Determination of the thickness of a film with (110) faces at which CdSiP2 (I-42d) reaches a target minimum direct gap

Target: minimum direct gap of CdSiP2 (I-42d) equal to 1.76 eV, tolerance 0.03 eV. Variable: thickness of a film with (110) faces. Method: HSE06. Program: the unnamed code. Runs are available only at the following settings: 6, 10, 14 and 18 Å.

First run: setting 14 Å, result 1.88 eV.

Result too high. To establish the direction, the next run is at 6 Å: 1.23 eV.

With the target between the values at 6 Å and 14 Å, the setting 10 Å is tried. It gives 1.76 eV.

The result agrees with the target of 1.76 eV within the tolerance. The search is complete after three runs.